### Screening crystals of space group R-3 for a chosen mean nearest-neighbour distance

Which of 12 crystals of space group R-3 has a mean nearest-neighbour distance of 2.024 Å, within 0.040 Å? I calculated the mean nearest-neighbour distance with PET-OMAD-S in UPET 0.3.1, one candidate at a time.

I already had the mean atomic mass for each candidate, as given below.

| candidate | mean atomic mass (u) |
|---|---|
| ZrCdO3 | 50 |
| SnPb6S7 | 113 |
| Li2MoSnO6 | 32 |
| MgTiO3 | 24 |
| LaSn2BiO6 | 68 |
| HfPdO3 | 67 |
| In6MoO12 | 51 |
| AlInSe3 | 76 |
| CdTiO3 | 42 |
| LiBi6Se8 | 126 |
| Na2MoSnO6 | 36 |
| TaNbAl10 | 45 |

For crystals of space group R-3, earlier results indicate that a higher mean atomic mass mostly goes with a larger mean nearest-neighbour distance, and I chose the candidates with this in mind.

1. A first run for LaSn2BiO6 gives 2.179 Å.
2. Too high, so I looked for a lower mean atomic mass and took In6MoO12 (51 u). The result is 2.021 Å.

This is the crystal sought, with a value that matches 2.024 Å within the tolerance.